## Finding the pressure for a target density in Ti2Si3C5 (P3m1)

The question is at which pressure the density of Ti2Si3C5 (P3m1) reaches 3.778 g/cm³, within 0.030 g/cm³. Calculations with PBEsol in the unnamed plane-wave code answer it. The available settings are limited to 0, 5, 10 and 20 GPa.

A first calculation at 0 GPa yields 3.523 g/cm³. The last value was too low. It is known that pressure raises the density. We therefore try 5 GPa. With this setting the result is 3.610 g/cm³. A linear estimate from the last two runs puts the target near 14.7 GPa. The closest setting that can be used is 10 GPa. The run there gives 3.691 g/cm³. A straight line through the two latest runs suggests about 15.4 GPa. The run is made at 20 GPa, the closest available setting. It gives 3.840 g/cm³. The settings 10 GPa and 20 GPa are neighbours. The target of 3.778 g/cm³ lies between their results. Neither result is within the tolerance. The closer one comes from 20 GPa, with 3.840 g/cm³. A straight line between the two results reaches the target at about 15.8 GPa.